# Target bulk modulus in crystals of space group Pa-3

Goal: find one of 9 crystals of space group Pa-3 with a bulk modulus of 108.0 GPa, within 7.0 GPa. Candidates are calculated one by one with LDA in SIESTA 5.4.2. For each candidate, the volume per atom is known from earlier calculations. The table shows these values.

```
candidate,volume per atom (Å³)
GeO2,8.7
HfS2,19.5
PtS2,16.3
TiSe2,20.2
PdTe2,23.7
ZrTe2,29.0
PtTe2,24.0
WO2,10.0
TiS2,17.1
```

The choice follows a trend seen in earlier results for crystals of space group Pa-3. When the volume per atom is larger, the bulk modulus is mostly lower. We start with TiS2. It gives 120.5 GPa. This is too high. So a crystal with a larger volume per atom is next: HfS2, with 19.5 Å³. It gives 126.1 GPa. HfS2 goes the wrong way. The volume per atom alone does not decide the result. We continue. As the value is too high, TiSe2 is calculated next, its volume per atom being larger at 20.2 Å³. The result is 101.3 GPa. The search is complete. This is the crystal it was looking for.